**Finding the strain along [1-100] under uniaxial stress that gives TaNbCo4 (R-3m) a chosen density**

Our task concerns TaNbCo4 (R-3m). We look for the strain along [1-100] under uniaxial stress at which its density is 11.16 g/cm³, within 0.01 g/cm³. The calculations use PET-OMat-S and run in UPET. Keep in mind that only a few settings are available. They are -3, -2, -1 and 0 %.

First we try -1 %. We obtain 11.22 g/cm³. The current value is too high. Here the physics helps, since stretching a crystal usually lowers its density. The next setting is therefore 0 %. It gives 11.16 g/cm³. This result is within the tolerance. No more runs are needed.